# The band gap of crystals that contain lithium compared with a target value

A crystal with a band gap of 0.98 eV, to within 0.20 eV, is to be found among 9 crystals that contain lithium. Each candidate is calculated in turn with PBEsol in VASP.

The formation energy of each candidate, known from earlier calculations, is listed in the following table.

| candidate | structure | formation energy (eV/atom) |
|---|---|---|
| LiBr | wurtzite | -1.660 |
| LiGaAgPt | F-43m | -0.434 |
| Li2GaInO4 | C2/m | -1.918 |
| NaLi2Ga2 | I4/mmm | -0.041 |
| LiMg2Ag3C4O12 | P1 | -1.520 |
| Na2Li2VInO6 | Cm | -1.954 |
| LiCdAs | half-Heusler | -0.466 |
| LiTa2BiN4 | I-4m2 | -0.408 |
| Li2SiF6 | P321 | -3.171 |

In the earlier results for crystals that contain lithium, the band gap was mostly smaller for crystals whose formation energy is higher. This trend guided the order in which candidates were examined.

The first candidate is LiTa2BiN4, and its band gap comes out as 0.00 eV.

With the result too low, LiCdAs is taken next, as its formation energy of -0.466 eV/atom is lower. It gives 0.00 eV.

A crystal with a lower formation energy is required, as the last value is too low. LiMg2Ag3C4O12, whose formation energy is -1.520 eV/atom, yields 1.71 eV.

For the formation energy, the data obtained so far and the rule guiding the search place the wanted crystal between -1.520 eV/atom and -0.466 eV/atom. No untried candidate is found in this range, and the search is therefore closed without a match. Across three runs, the result nearest to 0.98 eV was recorded for LiMg2Ag3C4O12, at 1.71 eV.